The aim is to find the strain along [110] under uniaxial stress at which the mean nearest-neighbour distance of Si (I4_1/amd) comes to 2.477 Å, within 0.002 Å, using PBEsol calculations in GPAW 26.7.0. The accessible settings are limited to 0, +1.5, +3 and +4.5 %, and no intermediate values can be run.

A first run at +1.5 % yields 2.493 Å. Physically, stretching a crystal usually moves its atoms apart. The value so far being too high, the next run uses 0 % and produces 2.477 Å. The target of 2.477 Å is met at 0 %, with 2.477 Å, after two runs.